### Selecting from crystals of space group R3 by volume per atom

Which of 12 crystals of space group R3 has a volume per atom of 27.5 Å³, within 0.7 Å³? We calculate the volume per atom one candidate at a time with r2SCAN in VASP 6.6.1.

We start from the known mean atomic mass of all candidates:

```
candidate	mean atomic mass (u)
AlIn3S6	56
MgCdGePbO6	51
Si5SnC6	28
Li7VO6	14
K6NbAsSe8	65
AlRuBi2O6	64
LaY2AlO6	44
Ru4SiGe3	81
Ge7Sn5	92
Na2TaNbS6	51
Si13Ge	31
Mg2ZrSiO6	26
```

Among crystals of space group R3, a higher mean atomic mass mostly goes with a larger volume per atom, according to earlier results. This guides our choice of candidates.

A first calculation for AlIn3S6 yields 20.9 Å³. We need a higher mean atomic mass and take Ru4SiGe3, with 81 u. It returns 14.0 Å³. The rule of thumb fails for Ru4SiGe3: its result moves away from the target. The mean atomic mass is not all that counts, and the search continues. Since the value is too low, we choose Ge7Sn5, with a higher mean atomic mass of 92 u, and obtain 27.7 Å³. That matches the target 27.5 Å³ within the tolerance, and the search stops at this crystal after three runs.